### Search over strain along [010] under uniaxial stress for a target minimum direct gap in KSn3P3 (Pnma)

At which strain along [010] under uniaxial stress does the minimum direct gap of KSn3P3 (Pnma) reach 1.191 eV, within 0.020 eV? Calculations with PBE in GPAW answer this question. Calculations can only be run at -3.6, -2.4, -1.2 and 0 %.

At −3.6 %, the first run gives 1.399 eV. Because the opening run already used the outermost setting and came out too high, the search could move in one direction only. The next run used −2.4 %, with the result 1.320 eV. Drawing a straight line through the last two results puts the target near −0.4 %, so the next run is at 0 %. It gives 1.121 eV. From a linear estimate through the last two runs, the target lies at about −0.8 %. The closest setting, −1.2 %, gives 1.234 eV. Neither −1.2 % nor 0 % comes within the tolerance, although their results enclose 1.191 eV and no setting lies between them. Of the two, −1.2 % is closer, with 1.234 eV. Interpolating linearly gives about −0.7 % as the point where 1.191 eV would be reached.

Below, the runs appear in the sequence in which they were carried out.

```json
[
  {"strain (%)": -3.6, "minimum direct gap (eV)": 1.399},
  {"strain (%)": -2.4, "minimum direct gap (eV)": 1.320},
  {"strain (%)": 0, "minimum direct gap (eV)": 1.121},
  {"strain (%)": -1.2, "minimum direct gap (eV)": 1.234}
]
```